Target: elastic constant C11 of 477.4 GPa, tolerance 20.0 GPa. Candidates: 12 crystals that contain tantalum. Method: PET-OMat-S. Program: UPET 0.3.1. Calculations are made one candidate at a time.

Values of mean nearest-neighbour distance for all candidates are available from earlier calculations and are given in the table.

```
candidate,mean nearest-neighbour distance (Å)
Ta2W3CN4 (P3m1),2.1978
TaMoC2 (P-3m1),2.2328
Ta3MoC4 (Pm-3m),2.2258
TaAs (I4_1md),2.6219
TaNbWSi6 (I4mm),2.6514
TaNbWC3 (I4mm),2.1968
TaCrN2 (P-6m2),2.1246
TaCr2CN2 (P3m1),2.0765
TaNbVC3 (P3m1),2.1723
TaAlW5Mo (R3m),2.7228
TaGe (zinc blende),2.5303
Ta2NiRuSi2 (R-3m),2.5082
```

Earlier results for crystals that contain tantalum show that those with a larger mean nearest-neighbour distance mostly have a lower elastic constant C11. This guides the choice of candidates.

The search begins with TaAs, which gives 278.7 GPa. To raise the result, Ta3MoC4 is chosen, whose mean nearest-neighbour distance is smaller (2.2258 Å). Its value is 656.4 GPa. To lower the result, Ta2NiRuSi2 is chosen, whose mean nearest-neighbour distance is larger (2.5082 Å). Its value is 202.4 GPa. Below target. Selecting a smaller mean nearest-neighbour distance: TaMoC2, mean nearest-neighbour distance 2.2328 Å, result 469.8 GPa. This crystal meets the criterion, which concludes the search.